To find the biaxial strain in the (001) plane at which Ga2O3 (C2/m) has a minimum direct gap of 2.10 eV (within 0.03 eV), I ran PBEsol calculations in the unnamed plane-wave code. Only -2, -1, 0, +1 and +2 % are available as settings for the runs.

Starting at 0 %, the result is 2.24 eV. Too high, and one result says nothing about the direction. The next run, at +2 %, gives 1.93 eV. A linear estimate from the last two points puts the target near +0.9 %. The closest setting that can be run is +1 %, and it gives 2.10 eV. The value is acceptably close to 2.10 eV, so no further runs are needed.